We want to find, among 10 crystals of space group R-3m, one with an effective electron mass of 0.61 mₑ, give or take 0.02 mₑ. Candidates are calculated one after another with PBE in VASP. From previous calculations, the band gap of each candidate is as follows.

| candidate | band gap (eV) |
|---|---|
| Na5AuSb2 | 0.3 |
| K3Cu3As2 | 1.3 |
| BaSrCl2F2 | 3.9 |
| Al3P3N8 | 0.6 |
| ScAl6InN8 | 1.4 |
| ZnPb3S4 | 0.3 |
| Na2Sn2O3 | 1.5 |
| Ca3ZnO4 | 3.0 |
| Mg8ZnCdO10 | 2.2 |
| Sc4InN5 | 0.5 |

Earlier results for crystals of space group R-3m show that those with a larger band gap mostly have a larger effective electron mass, which guides the choice.

Starting with K3Cu3As2, the result is 0.42 mₑ.

The result is too low. Choosing a larger band gap, we take Mg8ZnCdO10, whose band gap is 2.2 eV, and get 0.61 mₑ.

This is the crystal we were looking for, so the search ends here.